# Biaxial strain in the (0001) plane and the Fermi velocity of TiMoN2 (P-6m2)

At which biaxial strain in the (0001) plane does the Fermi velocity of TiMoN2 (P-6m2) equal 2.025 ×10⁵ m/s, within 0.008 ×10⁵ m/s? The question is answered by PBEsol calculations in Quantum ESPRESSO 7.5. The setting can take only the values -1, 0, +1 and +2 %, and no others are available for calculation.

A first calculation at 0 % gives a value of 2.081 ×10⁵ m/s. This value is too high, and a single run does not show which way to go. A second run is therefore made at +1 %, giving 2.030 ×10⁵ m/s. This result lies within the tolerance, and the search ended.